We look for the biaxial strain in the (001) plane at which TaRuWMo (F-43m) has a mean nearest-neighbour distance of 2.773 Å, within 0.002 Å, and run MACE-MPA-0 calculations in MACE to find it. Runs exist only at the following settings: 0, +1, +2 and +3 %.

The first run, at 0 %, gives 2.743 Å. The current value is too low, and stretching a crystal usually moves its atoms apart. The search therefore continues with +2 %, where it finds 2.762 Å.

The last two runs, joined by a straight line, point to about +3.2 %. The closest available setting, +3 %, gives 2.773 Å. This lies within the tolerance, so the search stops.

The table below gives each run in the sequence in which it took place.

```
strain (%)  mean nearest-neighbour distance (Å)
0                                         2.743
2                                         2.762
3                                         2.773
```